### A target maximum zone-centre phonon frequency without LO shift among crystals of space group P-4m2

Which of 9 crystals of space group P-4m2 has a maximum zone-centre phonon frequency without LO shift of 218.20 cm⁻¹, within 20.00 cm⁻¹? We calculate the maximum zone-centre phonon frequency without LO shift for one candidate at a time, with SevenNet-l3i5 in SevenNet.

Each candidate comes with a known mean atomic mass, listed below.

\begin{tabular}{lr}
\hline
candidate & mean atomic mass (u) \\
\hline
Mn2AgAuAs2 & 94.09 \\
Fe3Ni3Pt2 & 91.72 \\
MgHgS2 & 72.25 \\
In4AsP3 & 78.39 \\
AlInSbP & 73.63 \\
GeSnC14 & 22.47 \\
TaVO4 & 49.31 \\
VCo2MoSi2 & 53.49 \\
Zr3Ti3In2C2 & 67.09 \\
\hline
\end{tabular}

Earlier data on crystals of space group P-4m2 show a trend. Those with a higher mean atomic mass mostly have a lower maximum zone-centre phonon frequency without LO shift. We let this trend guide the search. Candidate one is MgHgS2. The calculation gives 317.50 cm⁻¹. This is too high. So we pick a crystal with a higher mean atomic mass: In4AsP3, with 78.39 u. It gives 328.67 cm⁻¹. In4AsP3 breaks the rule of thumb. Its result moves away from the target. The mean atomic mass alone does not decide. We continue. We need a lower value, so we move to a higher mean atomic mass. Fe3Ni3Pt2 has 91.72 u and gives 216.95 cm⁻¹. That matches the target of 218.20 cm⁻¹, and we stop here after three runs.